The ionisation energy of single layers and the search for a target value

We look among 11 single layers for one with an ionisation energy of 5.241 eV, within 0.090 eV. The ionisation energy is calculated with HSE06 in VASP 6.6.1, one candidate after another. These calculations start from structures relaxed with PBEsol, not with the method used for the properties themselves. Earlier calculations provide the band gap of every candidate. These values are collected in the following table.

| candidate | band gap (eV) |
|---|---|
| Hf2Pt2Se3S5 | 1.677 |
| BiSBr | 2.437 |
| ScBiTe2Se | 1.306 |
| SnC | 1.999 |
| Sc2SnTe4 | 1.004 |
| CaI2 | 4.985 |
| BiSbI6 | 2.924 |
| NiCl2 | 4.126 |
| CrSnTe3 | 0.860 |
| TiPtSe2S2 | 0.795 |
| ZnBiSbTe4 | 0.757 |

Earlier results for single layers show that those with a larger band gap mostly have a higher ionisation energy. We use this to guide the choice among the candidates.

Our first calculation is for Hf2Pt2Se3S5, and the result is 6.184 eV.

The result lies above the target, and we therefore turn to a crystal with a smaller band gap: ZnBiSbTe4, whose band gap is 0.757 eV. It gives 4.994 eV.

The linear estimate from the last two results is a band gap of about 0.948 eV. Among the remaining crystals, Sc2SnTe4, with 1.004 eV, is nearest, and its value is 5.227 eV.

The result agrees with the target within the tolerance, so the search ends with this crystal.